Search log for AlP (zinc blende): which biaxial strain in the (001) plane gives a density of 2.358 g/cm³, with a tolerance of 0.006 g/cm³? Each point is a PBEsol calculation in Quantum ESPRESSO. Available settings for the runs: -4.5, -3, -1.5 and 0 %, and no others.

The search starts at -1.5 %, which gives 2.391 g/cm³. Because stretching a crystal usually lowers its density, a value that is too high means stepping toward 0 %. Result: 2.355 g/cm³. Close enough to 2.358 g/cm³. Done after two runs. An exact 2.358 g/cm³ would lie at roughly -0.13 %, by interpolation between the runs.